# Computational screening of point defects in crystals that contain arsenic by change in volume per atom

The aim is a change in volume per atom of 1.60 % (within 0.10 %) among 11 point defects in crystals that contain arsenic. PET-MAD-S 1.6 calculations in UPET 0.3.1 treat one candidate at a time.

As a starting point, the table below gives the distance to the site's neighbours of each candidate from earlier calculations.

| candidate | crystal structure | defect | mean distance to neighbours (Å) |
|---|---|---|---|
| AlIn3As3P | R3m | 8.33% Mg | 2.54 |
| AlIn2SbAs2 | P3m1 | Cd-doped, cell of 24 atoms | 2.72 |
| AlGaInAsP2 | Cm | Ge-doped, cell of 36 atoms | 2.43 |
| AlGa3SbAsP2 | Aem2 | Be-doped, cell of 32 atoms | 2.27 |
| Cd2Sn2AsP3 | C2 | 16.7% Se | 2.74 |
| InAs | I-4m2 | 25% S, −1% biaxial strain in the (001) plane | 2.65 |
| AlGa2As2N | Pm | Zn-doped, cell of 24 atoms | 2.34 |
| CdPd5As | P4/mmm | 20% Zn | 2.82 |
| In2B2AsP3 | Pm | Zn-doped, cell of 32 atoms | 2.31 |
| Ga4InAs5 | R3m | Zn-doped, cell of 30 atoms | 2.45 |
| In2CuAsSe2 | I-4m2 | Br-doped, cell of 30 atoms | 2.89 |

The choice of candidates relies on a trend from earlier results for point defects in crystals that contain arsenic: a larger distance to the site's neighbours mostly goes with a larger change in volume per atom.

The calculation for InAs with 25% S comes first and returns 0.36 %. Since the value is too low, CdPd5As with 20% Zn is tried next, having a larger distance to the site's neighbours of 2.82 Å. It yields −0.11 %. Against expectation, CdPd5As with 20% Zn moves the result away from the target, so more than distance to the site's neighbours is at work. The search proceeds. Next is Br-doped In2CuAsSe2, whose distance to the site's neighbours of 2.89 Å is larger. Its result is 1.64 %. After three runs, Br-doped In2CuAsSe2 is found to give 1.64 %, which meets the target.